## Finding the biaxial strain in the (001) plane at which ScInN2 (C2/m) reaches a target volume per atom

Target: a volume per atom of 12.113 Å³ for ScInN2 (C2/m), within 0.030 Å³. Setting to vary: biaxial strain in the (001) plane. Each value is calculated with PBEsol in VASP. Runs are possible only at 0, +1.5, +3 and +4.5 %.

First run: +3 %. Result: 12.350 Å³. The value so far is too high. Since stretching a crystal usually gives it more volume, the next setting is 0 %. It gives 11.919 Å³.

The linear estimate from the last two runs is about +1.4 %. We take +1.5 %, the closest available setting. The result is 12.131 Å³. This meets the target of 12.113 Å³. The search took three runs.